I want to find the strain along [110] under uniaxial stress at which Ba2TiSnO6 (P4/mmm) has a band gap of 1.898 eV, to within 0.005 eV. The runs use RPBE in Quantum ESPRESSO. Before these calculations, all structures were relaxed with r2SCAN. The setup allows runs at 0, +1.5, +3 and +4.5 %, with no settings in between or beyond these.

I start at 0 %, which gives 1.908 eV. The starting point was the extreme setting, and the value it produced was too high. Because no setting lies further out, the remaining candidates are all on one side. Running +1.5 % gives 1.883 eV. Result: no suitable setting. 0 % and +1.5 % are adjacent, and the target of 1.898 eV falls between their values, though neither is within the tolerance. Of the two, 0 % is closer, giving 1.908 eV. Linear interpolation suggests the target would be met at about +0.6 %.